**Screening crystals that contain sodium by minimum direct gap**

The task is to find which of 11 crystals that contain sodium has a minimum direct gap of 1.666 eV, within 0.100 eV. We calculate the minimum direct gap for one candidate at a time with HSE06@PBE in GPAW 26.7.0. The crystal structures had been relaxed with PBEsol before these calculations.

Before starting, here is the mean atomic mass of every candidate, taken as known.

<table>
<tr><th>candidate</th><th>structure</th><th>mean atomic mass (u)</th></tr>
<tr><td>NaHO</td><td>P2_1/m</td><td>13.3</td></tr>
<tr><td>NaAsSe2</td><td>R-3m</td><td>64.0</td></tr>
<tr><td>Na2Sb2TeSe3</td><td>Pm</td><td>81.8</td></tr>
<tr><td>Na3LiS4</td><td>P-3m1</td><td>25.5</td></tr>
<tr><td>NaAuCl4</td><td>P2_1/c</td><td>60.3</td></tr>
<tr><td>Na2HgO2</td><td>I4/mmm</td><td>55.7</td></tr>
<tr><td>Na2ZnSiO4</td><td>C222_1</td><td>25.4</td></tr>
<tr><td>BaNaBi</td><td>P-62m</td><td>123.1</td></tr>
<tr><td>NaSrSb</td><td>P-62m</td><td>77.5</td></tr>
<tr><td>K2Na2I2O</td><td>I4/mmm</td><td>56.3</td></tr>
<tr><td>NaLi2S3</td><td>Amm2</td><td>22.2</td></tr>
</table>

Earlier results for crystals that contain sodium show that those with a higher mean atomic mass mostly have a smaller minimum direct gap. We use this to guide the choice.

1. Our first candidate, Na2HgO2, gives a minimum direct gap of 3.226 eV.
2. To bring the result down, we choose Na2Sb2TeSe3, whose mean atomic mass of 81.8 u is higher. Its result is 1.504 eV.
3. The last two results give a linear estimate of about 79.3 u for the mean atomic mass. Of the crystals still left, NaSrSb is closest at 77.5 u. Its result is 1.668 eV.

That matches the target within the tolerance, and the search ends with this crystal.